# Searching films that contain calcium for a target ionisation energy

Target: an ionisation energy of 3.0 eV, within 0.2 eV, among 11 films that contain calcium. Candidates were calculated one by one with r2SCAN in VASP 6.6.1. The crystal structures had been relaxed beforehand with PBEsol. The table gives the band gap of each candidate, taken from earlier calculations.

| candidate | crystal structure | film | band gap (eV) |
|---|---|---|---|
| CaMgO4(001) | P2_1/c | 10.3 Å | 3.7 |
| CaH2(110) | fluorite | 17.1 Å | 0.9 |
| SrCaPBr(110) | – | 9 Å, Ca at the surface | 0.9 |
| Sr2Ca2H7Br(010) | – | 14 Å, Br at the surface | 3.6 |
| CaSb2O6(11-20) | P-31m | 10.5 Å | 2.3 |
| CaO(001) | rock salt | 7.2 Å | 3.3 |
| SrCa4S5(11-20) | R-3m | 6.1 Å | 1.9 |
| CaClF(111) | – | 8 Å, F at the surface | 5.5 |
| CaLiP(10-10) | P-62m | 6.0 Å | 1.0 |
| CaBrCl(111) | – | 8 Å, Br at the surface | 5.5 |
| CaTe(001) | rock salt | 12.6 Å | 2.1 |

For films that contain calcium, earlier results show that a larger band gap mostly goes with a higher ionisation energy. The choice of candidate follows this.

First up is CaClF(111): its ionisation energy comes out at 6.5 eV. Above the target, hence a smaller band gap: CaTe(001), with 2.1 eV, gives 4.9 eV. Too high. A smaller band gap should help, so CaH2(110) (0.9 eV) comes next, giving 3.0 eV. This crystal matches the target of 3.0 eV, and the search stops.